## Finding the strain along [0001] under uniaxial stress that gives InAlN2 (P3m1) the wanted mean nearest-neighbour distance

For InAlN2 (P3m1), I'm looking for the strain along [0001] under uniaxial stress that gives a mean nearest-neighbour distance of 1.9777 Å ± 0.0008 Å, using PBE in VASP. The runs are limited to the following settings: 0, +1, +2 and +3 %.

At 0 % the result is 1.9669 Å. Stretching a crystal usually moves its atoms apart. Given that the value is too low, +1 % is the sensible next setting, and it gives 1.9719 Å. A linear estimate gives about +2.2 %. The closest available setting is +2 %, with 1.9773 Å. That is within the tolerance, so the search stops here.